# Control of the lattice parameter c of CoNi2RuSi8 (R-3m) by the pressure

At which pressure does the lattice parameter c of CoNi2RuSi8 (R-3m) reach 37.316 Å, within 0.030 Å? PET-MAD-S 1.6 calculations in UPET answer this. Calculations are available only at the following settings: 0, 3, 6, 9 and 12 GPa.

At 0 GPa, the first run yields 38.019 Å. It is known that pressure usually shortens the lattice parameters. As the value is too high, the search moves to 6 GPa and obtains 37.601 Å.

A linear estimate from the last two runs points to about 10.1 GPa. The closest setting available is 9 GPa, which gives 37.422 Å. The last two runs, joined by a straight line, meet the target at about 10.8 GPa. The run at 12 GPa, the nearest available, gives 37.257 Å. Between the adjacent settings 9 GPa and 12 GPa the result passes through 37.316 Å, but neither setting gives a value within the tolerance. The best available choice is 12 GPa, at 37.257 Å. The target would be reached at about 10.9 GPa on a straight line between the two results.